The question is at which biaxial strain in the (0001) plane the band gap of Al2GaIn9Te3Se9 (P31m) reaches 0.51 eV, within 0.03 eV. Calculations with PBE+D3(BJ) in the unnamed code provide the answer. Calculations are available only at -1, 0, +1 and +2 %, so the search is confined to these settings.

A first run at +2 % produces 0.19 eV.

With the first run placed at one end of the range of settings and its result too low, the remaining candidates all lay on one side, and the following run, at +1 %, gave 0.35 eV.

From the last two runs, a linear estimate puts the target at roughly 0.0 %. The closest setting that can be used is 0 %, where the value is 0.52 eV.

This lies within the tolerance, and the search ended there.